Which strain along [010] under uniaxial stress brings the mean nearest-neighbour distance of Fe2Ni2Pd3Pt (Amm2) to 2.583 Å, within 0.002 Å? EAM calculations in LAMMPS 22 Jul 2025 are made at several settings to find out. Runs are available only at 0, +1.2, +2.4 and +3.6 %.

The run at +1.2 % comes first and gives 2.597 Å. Since the value is too high and its trend unknown, the next run goes to +2.4 % and gives 2.584 Å. This is within the tolerance. The search ends after two runs.